**How the strain along [010] under uniaxial stress changes the band gap of MgZnSi2O6 (Cm)**

Which strain along [010] under uniaxial stress gives MgZnSi2O6 (Cm) a band gap of 3.669 eV? We accept any result within 0.007 eV. To find out, we run optB88-vdW calculations in SIESTA. Keep in mind how the structures were prepared. They were relaxed earlier with PBEsol. Only the following settings can be chosen for a run: -1, 0, +1 and +2 %.

We begin at 0 %. The first run gives 3.768 eV. The target is lower than this. With only one run, the direction is unknown. So we also calculate at +2 %, which yields 3.664 eV. The result is close enough to the target of 3.669 eV. We can stop the search now. We can also estimate the exact setting. Interpolating between the runs, exactly 3.669 eV is reached at about +1.90 %.